## Setting the density of MnGaPt (P6_3/mmc) by way of the biaxial strain in the (0001) plane

The aim is to find the biaxial strain in the (0001) plane at which MnGaPt (P6_3/mmc) has a density of 12.376 g/cm³, to within 0.020 g/cm³. The runs use optB86b-vdW in VASP. Calculations can be done at -2.4, -1.6, -0.8 and 0 % and at no other setting.

We start at -0.8 % and get 12.322 g/cm³. The value so far is too low. Since stretching a crystal usually lowers its density, the next setting to try is -2.4 %. It gives 12.531 g/cm³.

Since the target falls between -2.4 % and -0.8 %, we try -1.6 %, in between, and get 12.432 g/cm³. No setting meets the target. -1.6 % and -0.8 % are neighbours, and 12.376 g/cm³ lies between their results, but neither is within the tolerance. The closest is -0.8 %, at 12.322 g/cm³. A straight line between the two reaches 12.376 g/cm³ at about -1.19 %.